At which share of Y replaced by Sc does Y3AlGaIn3N8 (Cm) attain a volume per atom of 11.902 Å³, to within 0.060 Å³? This was determined from PET-OMAD-S calculations performed with UPET. Calculations are available only at the following settings: 0, 33.3, 66.7 and 100 %.

We began at 100 %, which yields 11.110 Å³.

A value below the target at the limiting setting restricted the search to the settings on the opposite side. Accordingly, 66.7 % was chosen for the second run, and it gave 11.521 Å³.

A linear estimate from the last two results places the target near 36 %. At the closest available setting, 33.3 %, we obtain 11.898 Å³.

The result is within the tolerance, so no further runs were required.